Which of 11 crystals that contain antimony has a formation energy of −1.564 eV/atom, to within 0.090 eV/atom? To answer this, candidates are calculated one after another with SevenNet-0 in SevenNet. The table below lists the volume per atom of the candidates, taken from earlier calculations.

| candidate | volume per atom (Å³) |
|---|---|
| Sr5Sb2PO12 (P-1) | 13.822 |
| Nb6BiSb (Pm-3) | 19.162 |
| Na2NbSbO6 (Fm-3m) | 12.677 |
| MnNiSb (I-4m2) | 17.308 |
| NbSb3O10 (Cm) | 14.473 |
| La4Sb2BrClF4 (Pmm2) | 23.002 |
| HgSbTe2 (P-6m2) | 37.921 |
| AlGaTlSb3 (Imm2) | 33.115 |
| Ba3InCdSb4 (Cm) | 36.726 |
| LiSbSeO (R3m) | 17.425 |
| Al2Ga4Sb3P3 (P-4m2) | 24.845 |

For crystals that contain antimony, earlier results indicate that the formation energy is mostly higher where the volume per atom is larger. This trend is used to choose the next candidate. For Al2Ga4Sb3P3, the first candidate, the formation energy comes out as −0.271 eV/atom. Since the result is too high, the search moves to a smaller volume per atom. The candidate Sr5Sb2PO12, whose volume per atom is 13.822 Å³, gives −2.218 eV/atom. The last two results, joined by a straight line, point to a volume per atom of about 17.525 Å³. Calculation for the nearest remaining candidate, LiSbSeO with 17.425 Å³, returns −0.840 eV/atom. A straight line through the last two results puts the target at a volume per atom of about 15.532 Å³. Of the remaining candidates, NbSb3O10 comes closest, at 14.473 Å³, and gives −1.559 eV/atom. This crystal therefore meets the target of −1.564 eV/atom, and the search concludes after four runs.